## The effective electron mass of crystals of three elements: a search for a given value

Which of 15 crystals of three elements has an effective electron mass of 1.13 mₑ, within 0.03 mₑ, is examined here with PBE in Quantum ESPRESSO, the effective electron mass being calculated for one candidate at a time. Prior to these calculations, the structures were relaxed with PBEsol.

For each candidate, the minimum direct gap obtained in earlier calculations is given in the table below.

<table>
<tr><th>candidate</th><th>minimum direct gap (eV)</th></tr>
<tr><td>HfSi5C6 (P3m1)</td><td>1.24</td></tr>
<tr><td>CsIF2 (R-3m)</td><td>2.71</td></tr>
<tr><td>NaLiS2 (P3m1)</td><td>1.21</td></tr>
<tr><td>MnCr2O4 (I4_1md)</td><td>1.27</td></tr>
<tr><td>AlGa3O6 (R3)</td><td>3.58</td></tr>
<tr><td>TiCu4S4 (I-42m)</td><td>1.73</td></tr>
<tr><td>HfNF (half-Heusler)</td><td>4.27</td></tr>
<tr><td>Si5SnC6 (P3m1)</td><td>2.39</td></tr>
<tr><td>NbAlO4 (P2/c)</td><td>3.47</td></tr>
<tr><td>AlBO3 (R-3c)</td><td>6.04</td></tr>
<tr><td>MgRh2O4 (spinel)</td><td>1.16</td></tr>
<tr><td>ScAlN2 (Pm)</td><td>0.77</td></tr>
<tr><td>Zr3Si3N8 (R3)</td><td>2.51</td></tr>
<tr><td>Al2InAs3 (P3m1)</td><td>0.84</td></tr>
<tr><td>HfSiC2 (P6_3mc)</td><td>1.08</td></tr>
</table>

Among crystals of three elements, a larger minimum direct gap has been found in earlier results to go mostly with a larger effective electron mass, and the selection was guided accordingly.

For Al2InAs3, the first crystal calculated, the effective electron mass comes out as 0.07 mₑ. The value is too low, and HfNF, having a larger minimum direct gap of 4.27 eV, is therefore examined. It gives 1.11 mₑ. This crystal meets the target within the tolerance and is thus the one being looked for.